Task: find the share of Ga replaced by Al at which GaInN2 (Cm) has a lattice parameter b of 3.39 Å, within 0.01 Å. The runs use PBE in VASP 6.6.1. The choice of setting is limited to 0, 33.3, 66.7 and 100 %.

First run: 33.3 %. Result: 3.36 Å. Too low, and one run gives no direction. A second run follows at 0 %. It gives 3.39 Å. The result is close enough to 3.39 Å. The search ends after two runs.